For WMoN2 (P3m1), a mean nearest-neighbour distance of 1.975 Å is wanted, with a tolerance of 0.002 Å. The biaxial strain in the (10-10) plane is changed from run to run, and the mean nearest-neighbour distance is calculated each time with PBE in VASP. The choice of settings is limited, since a run can be set up only at -3, -1.5, 0, +1.5 and +3 %.

To begin with, a calculation is made at 0 %. It gives 1.994 Å. So far the result is too high. It is known that stretching a crystal usually moves its atoms apart. Accordingly, -3 % is tried next, and 1.969 Å is obtained. At -3 % and 0 %, one result is above the target and the other below it. A run at -1.5 %, between the two, gives 1.975 Å. The result is close enough to the target, 1.975 Å, and no further runs are needed. In total, three runs were made.

The runs are collected in the following table in the order in which they were carried out.

```
strain (%)  mean nearest-neighbour distance (Å)
0                                         1.994
-3                                        1.969
-1.5                                      1.975
```